Which of 13 crystals of space group P1 had an effective hole mass of 2.001 mₑ, within 0.100 mₑ? To find out, we calculated the effective hole mass of one candidate at a time, using r2SCAN in the unnamed code.

Before starting, we collected the minimum direct gap of every candidate from earlier calculations, as shown in the following table.

```
candidate     minimum direct gap (eV)
Zn4SiGe3N8                       2.44
TaNbO5                           3.22
ScInSiGeO7                       4.03
Al2GaInSbP3                      1.07
Zn2HgSe3                         0.90
Zn2HgS3                          1.43
TaNbS5                           0.70
Zn2HgTe3                         0.64
SiGeSnO6                         3.83
Al2GaInSbAs3                     0.81
ZnGa2CdCu2S6                     0.81
YAl6GaO12                        4.98
AlInCu2SeS3                      1.03
```

From earlier results we knew that, for crystals of space group P1, the effective hole mass mostly rose with the minimum direct gap. So when we needed a larger effective hole mass, we looked at candidates with a larger minimum direct gap. The first candidate was Zn2HgS3, and its effective hole mass came out as 0.588 mₑ. Too low. We moved to a crystal with a larger minimum direct gap and chose TaNbO5, at 3.22 eV. Its result was 2.041 mₑ. The value lay within the tolerance, so this crystal was the one, and the search was complete after two runs.